This search covers 10 point defects in crystals that contain silicon. The target is a substitution energy of 0.5 eV, with a tolerance of 0.1 eV, and I calculate the candidates singly with PET-OMat-S in UPET.

For each candidate, the change in volume per atom from earlier calculations is listed below.

| candidate | crystal structure | defect | change in volume (%) |
|---|---|---|---|
| Si5Ge | C2/m | Al-doped, cell of 24 atoms | 0.796 |
| Co4NiSi10 | R-3m | Ga-doped, cell of 45 atoms | 0.595 |
| Si2GeN4 | Pm | Ce-doped, cell of 28 atoms | 6.092 |
| Si2GeSnC2 | P3m1 | Bi-doped, cell of 24 atoms | 5.704 |
| FeCo2Si | Heusler | Ge-doped, cell of 32 atoms | 0.832 |
| Si2Ge3Sn | P3m1 | In-doped, cell of 24 atoms | -0.367 |
| VSiC2 | R3m | In-doped, cell of 28 atoms | 2.519 |
| TiSi4C5 | R3m | Al-doped, cell of 40 atoms | 0.839 |
| CuAgHgSiSe4 | I-4 | Ga-doped, cell of 32 atoms | -0.480 |
| Pd2Pt2Si3Ge | Pm | Al-doped, cell of 32 atoms | -0.432 |

Earlier results for point defects in crystals that contain silicon indicate that the substitution energy tends to be higher when the change in volume per atom is larger, so I chose candidates with this in mind. First I calculated Bi-doped Si2GeSnC2, and the substitution energy is 2.0 eV. Since the result is too high, I moved to In-doped VSiC2, whose change in volume per atom is smaller at 2.519 %. The result is 1.5 eV. The value is above the target. I therefore chose Ga-doped Co4NiSi10, with its smaller change in volume per atom of 0.595 %, and got 0.3 eV. From a linear estimate over the last two runs, the change in volume per atom should be about 0.916 %. The closest remaining candidate is Al-doped TiSi4C5 at 0.839 %, which gives 1.5 eV. Above target, so the next candidate is Al-doped Si5Ge, with a smaller change in volume per atom of 0.796 %. It gives 0.6 eV. This crystal meets the target of 0.5 eV, and I stopped the search here.